For TaNbO5 (Pmn2_1), we look for the strain along [001] under uniaxial stress that gives a uniaxial stress of 6.4 GPa, to within 0.7 GPa. Each run is an r2SCAN calculation in VASP 6.6.1. The choice is restricted to -3, -1.5, +1.5 and +3 %, since these are the only settings at which a run can be made.

The search opens with a run at -1.5 %, which gives -3.5 GPa. So far the value is too low. Physics gives a clear hint here: more stretching needs more tensile stress. Following that hint, we move to +1.5 % and obtain 3.4 GPa. By a straight-line estimate from the two latest runs, we need about +2.8 %. The closest setting is +3 %, which gives 6.6 GPa. This meets the tolerance, and no further runs are needed.

For reference, every run from the steps above is collected in the following table, in the order in which it was made.

| strain (%) | uniaxial stress (GPa) |
|---|---|
| -1.5 | -3.5 |
| 1.5 | 3.4 |
| 3 | 6.6 |